In6S7 (P2_1/m): finding the right share of In replaced by Al for a target density

At which share of In replaced by Al does the density of In6S7 (P2_1/m) come to 4.015 g/cm³, give or take 0.100 g/cm³? We answer this with PBEsol runs in the unnamed code. The available settings are limited to 0, 25, 50, 75 and 100 %, and the answer must be sought among these.

Starting point 0 %, result 5.169 g/cm³.

Since the first run already used an extreme setting and its value was too high, the search can only move one way. 50 % is next and gives 3.971 g/cm³.

That is within the tolerance, so the search stops here after two runs.